**Biaxial strain in the (001) plane as a control parameter for the volume per atom of CaO (rock salt)**

For CaO (rock salt), the biaxial strain in the (001) plane is sought at which the volume per atom comes to 13.6 Å³, with a tolerance of 0.1 Å³. The runs are WC calculations performed in SIESTA 5.4.2. Runs can be performed at 0, +1, +2 and +3 % and at no other settings.

A first calculation at +2 % gives 14.0 Å³.

The current value is too high. It is known that stretching a crystal usually gives it more volume. The search therefore moves to 0 %, which yields 13.6 Å³. The target, 13.6 Å³, is thus reached within the tolerance after two runs.